Here we search for the share of O replaced by N that gives SiO2 (Ima2) a gap between filled and empty levels of 2.56 eV, within 1.00 eV, using PBEsol in Quantum ESPRESSO. The choice is limited to 0, 4.17, 6.25 and 12.5 %, the only settings at which runs can be made.

At 12.5 %, the first result is 0.64 eV.

The first result, taken at an end of the range, was too low. That leaves settings on one side only, so we go on with 4.17 %, which yields 0.77 eV.

The result moved toward the target but did not reach it. Going further, to 0 %, gives 5.71 eV.

No setting hits the target. The neighbours 0 % and 4.17 % give results on either side of 2.56 eV, but neither is within the tolerance. The closer one is 4.17 %, with 0.77 eV. A straight line between the two reaches 2.56 eV at about 2.7 %.